# Which crystal fits? A target longitudinal speed of sound among crystals that contain cadmium

Which of 11 crystals that contain cadmium has a longitudinal speed of sound of 3.178 km/s, within 0.200 km/s? We calculate the longitudinal speed of sound for one candidate at a time. Each run uses SevenNet-0 in SevenNet 0.13.0. Previous calculations provide the mean nearest-neighbour distance for all candidates. They are listed in the following table.

```json
[
  {"candidate": "Mg2ZnCd3S6", "structure": "P2/m", "mean nearest-neighbour distance (Å)": 2.534},
  {"candidate": "Cd2SeS", "structure": "R-3m", "mean nearest-neighbour distance (Å)": 2.800},
  {"candidate": "Mg2ZnCd2Te5", "structure": "R3m", "mean nearest-neighbour distance (Å)": 2.788},
  {"candidate": "Mg3CdO4", "structure": "P2/m", "mean nearest-neighbour distance (Å)": 2.167},
  {"candidate": "AlGa3Cd4As4S4", "structure": "R3m", "mean nearest-neighbour distance (Å)": 2.439},
  {"candidate": "ZnCd3Te2Se2", "structure": "Cmm2", "mean nearest-neighbour distance (Å)": 2.638},
  {"candidate": "Zn3CdHgS5", "structure": "R3m", "mean nearest-neighbour distance (Å)": 2.407},
  {"candidate": "ZnCdO2", "structure": "P-4m2", "mean nearest-neighbour distance (Å)": 2.072},
  {"candidate": "Th8Cd3Cu", "structure": "P422", "mean nearest-neighbour distance (Å)": 3.105},
  {"candidate": "CdGeN2", "structure": "P2_1/c", "mean nearest-neighbour distance (Å)": 1.969},
  {"candidate": "MgAl4CdO8", "structure": "F-43m", "mean nearest-neighbour distance (Å)": 1.958}
]
```

The choice is guided by earlier results for crystals that contain cadmium. In those, the mean nearest-neighbour distance and the longitudinal speed of sound mostly move in opposite directions. A larger mean nearest-neighbour distance therefore points to a lower longitudinal speed of sound. We begin with CdGeN2, which gives 5.242 km/s. The result is above the target. The next candidate should have a larger mean nearest-neighbour distance. We take AlGa3Cd4As4S4, whose mean nearest-neighbour distance is 2.439 Å. It gives 3.969 km/s. By a straight line through the last two results, we need a mean nearest-neighbour distance of about 2.731 Å. Mg2ZnCd2Te5 has 2.788 Å, the nearest value left. Its result is 3.307 km/s. The result is close enough to the target. This crystal is the answer.